For TiTaNb2C4 (P2/m), we look for the biaxial strain in the (100) plane at which the volume per atom comes to 11.155 Å³ within 0.030 Å³. All runs use PBE and are done in GPAW. Runs can be done at -1.2, 0, +1.2 and +2.4 %, but not at any setting in between or beyond.

The first run, at 0 %, gives 10.985 Å³.

So far the value is too low. Since stretching a crystal usually gives it more volume, the next setting to try is +1.2 %, which gives 11.160 Å³.

This lies within the tolerance, and we stop here after two runs.

For exactly 11.155 Å³, interpolation between the runs gives a setting of about +1.17 %.